The strain normal to the plane of HfS2 (CdI2 type) as a function of biaxial strain in the (0001) plane: locating a target value

At which biaxial strain in the (0001) plane does HfS2 (CdI2 type) reach a strain normal to the plane of -1.2 %, within 0.1 %? We determine this by LDA calculations with Quantum ESPRESSO 7.5. Each run must use one of the settings -3, -1.5, +1.5 and +3 %. Other settings are not available.

We begin with +1.5 %, which yields -0.6 %.

Known from physics: a crystal that is stretched in a plane usually gets thinner across it. With the current value too high, the search moves to +3 % and obtains -1.2 %.

This lies within the tolerance around the target of -1.2 %, so the search ends after two runs.